### Reaching a chosen band gap in KI (NiAs type) by adjusting pressure

Calculations with WC in Elk 10.4.9 are used to determine the pressure at which the band gap of KI (NiAs type) comes to 4.000 eV, within a tolerance of 0.010 eV. The structures used here were not relaxed with the same method but had been relaxed beforehand with PBE. For this question we are restricted to runs at 0, 1, 2 and 3 GPa.

The first run, at 0 GPa, gives 3.701 eV. With the first setting at the end of the range giving a value that is too low, there is only one direction left in which to look. The search therefore continues with 2 GPa, which yields 3.921 eV.

The linear estimate based on the two most recent runs is about 2.7 GPa. Since 3 GPa is the nearest setting available, we calculate there and find 3.996 eV. This meets the target of 4.000 eV within the tolerance, and so the search is finished.